We look for the pressure at which ZrTiPb2O6 (P4/mmm) has a lattice parameter a of 5.657 Å. A deviation of up to 0.004 Å is accepted. Each run is a PBEsol calculation with the unnamed plane-wave code. The list of possible settings is fixed: 0, 2.5, 5 and 7.5 GPa. Runs at other settings are not possible.

Starting point: 0 GPa. This gives 5.682 Å. The search stands at a value that is too high. It is known that pressure usually shortens the lattice parameters. Following that, the next setting is 5 GPa. It gives 5.633 Å. Drawing a straight line through the last two results gives about 2.6 GPa. The next run is at 2.5 GPa, the nearest option. The result is 5.657 Å. That is within the tolerance of the target. The search ends here.